A target effective electron mass among crystals that contain oxygen

Using GPAW with PBEsol, we calculate the effective electron mass of 9 crystals that contain oxygen one at a time until one comes within 0.020 mₑ of 0.738 mₑ. The crystal structures had been relaxed beforehand with HSE06. For reference, the following table lists the minimum direct gap of each candidate, taken from earlier calculations.

\begin{tabular}{lr}
\hline
candidate & minimum direct gap (eV) \\
\hline
YAsO3 (R3m) & 4.5 \\
TaGaO4 (P2/c) & 3.5 \\
GaBiTeO6 (P312) & 2.5 \\
GaBiSO6 (P312) & 2.4 \\
GaWBiO6 (P312) & 1.7 \\
GaBiSeO6 (P312) & 1.8 \\
SnSiO4 (F-43m) & 3.0 \\
InAsO3 (R3m) & 2.8 \\
TiSiO4 (F-43m) & 4.3 \\
\hline
\end{tabular}

Looking at earlier results for crystals that contain oxygen, a larger minimum direct gap usually comes with a larger effective electron mass. The search makes use of this.

1. The search opens with GaWBiO6, and its effective electron mass is 0.631 mₑ.
2. The value falls short, so we move to GaBiSeO6, with a larger minimum direct gap of 1.8 eV, and obtain 0.749 mₑ.

It therefore matches the target of 0.738 mₑ, and the search is complete.